The target is a volume per atom of 20.7 Å³ for Si3GeSnC3 (Pmm2), within 0.3 Å³. To find the share of Si replaced by Pb that gives it, runs with r2SCAN in VASP were made. Only the following settings are available for the runs: 0, 33.3, 66.7 and 100 %.

At 0 %, the first run gives 13.9 Å³. Because the opening run already used the outermost setting and came out too low, the search could move in one direction only. The next run used 66.7 %, with the result 18.3 Å³. Right direction, not far enough. Going further, to 100 %, gives 20.7 Å³. This meets the target: at 100 %, the value is 20.7 Å³, after three runs in total.

Below, the runs appear in the sequence in which they were carried out.

```
share replaced (%)  volume per atom (Å³)
0                                   13.9
66.7                                18.3
100                                 20.7
```